## SrZrZn4Sb4 (P2/m): finding the biaxial strain in the (001) plane that gives the wanted volume per atom

I want to know at which biaxial strain in the (001) plane the volume per atom of SrZrZn4Sb4 (P2/m) reaches 24.50 Å³, within 0.02 Å³. I answer this with PBEsol calculations in VASP. The available runs cover -1.5, 0, +1.5 and +3 % and nothing in between.

At 0 % the result is 24.18 Å³. At this point the value was too low, and it is known that stretching a crystal usually gives it more volume. Following that, I tried +3 %, which gave 24.51 Å³.

That is within the tolerance, so I ended the search here after two runs. By interpolation between runs, the value would be exactly 24.50 Å³ at about +2.91 %.